At which share of O replaced by S does the volume per atom of W2MoO9 (Cmmm) reach 23.0 Å³, within 0.6 Å³? This is answered with PBEsol calculations in VASP. The available settings are limited to 0, 33.3, 66.7, 88.9 and 100 %.

The first run, at 33.3 %, gives 18.2 Å³. This is below the target. To find which way to go, a second run follows at 88.9 %. It gives 26.1 Å³.

The last two runs, joined by a straight line, put the target near 67 %. The run at 66.7 %, the closest setting available, gives 22.6 Å³. This meets the target of 23.0 Å³ within tolerance, so no further runs are needed.